The aim is to identify one of 11 crystals of three elements with a mean nearest-neighbour distance of 2.925 Å, accurate to 0.040 Å, and r2SCAN calculations in the unnamed plane-wave code are carried out candidate by candidate. For all candidates the mean atomic mass is available in advance, as the following table shows.

| candidate | structure | mean atomic mass (u) |
|---|---|---|
| Si5Ge2C5 | Cm | 28.8 |
| MnAuSb | I-4m2 | 124.6 |
| IrRuO4 | Cmmm | 59.5 |
| ZrAl2O5 | Cmcm | 28.1 |
| Zr4BN3 | Pm-3m | 52.2 |
| LuCu2Si2 | I4/mmm | 71.6 |
| Mg3ZnO4 | P2/m | 25.3 |
| AlGaS5 | I-4 | 36.7 |
| LaInO | P4/nmm | 89.9 |
| InAgAu2 | I-4m2 | 154.2 |
| Ti2SiGe | P2/m | 49.1 |

Among crystals of three elements, earlier results indicate that a higher mean atomic mass mostly goes together with a larger mean nearest-neighbour distance, which served as a guide in selecting the next candidate.

The search starts with IrRuO4, for which the calculation gives 1.948 Å. The value lies below the target, which points to a candidate whose mean atomic mass is higher. For InAgAu2, with 154.2 u, the result is 2.908 Å. The crystal thus satisfies the requirement, and the search concluded after two runs.